Finding the share of Si replaced by Sn that gives SiC (zinc blende) a wanted lattice parameter a

At which share of Si replaced by Sn does the lattice parameter a of SiC (zinc blende) reach 4.6909 Å, within 0.0300 Å? This is answered with PET-OMat-S+D3(BJ) calculations in UPET. Only the following settings can be run: 0, 25, 50, 75 and 100 %.

A first calculation at 25 % gives 4.5186 Å.

Too low. One run alone does not tell which way to move, so a second run follows at 50 %, giving 4.6891 Å. That is close enough to the target 4.6909 Å, and the search ends after two runs.